Finding the biaxial strain in the (001) plane at which Si3GeO8 (P2/m) reaches a set minimum direct gap

The minimum direct gap of Si3GeO8 (P2/m) should reach 3.86 eV within 0.03 eV. The biaxial strain in the (001) plane is varied to find the point. Method: PBEsol, program: VASP. The choice is limited to 0, +1, +2 and +3 %. Runs at other settings are not possible.

At +1 %, the first calculation gives 3.66 eV. Below target. With one point the trend is unknown, so 0 % is tried next. Result: 3.84 eV. This lies within the tolerance. The search ends.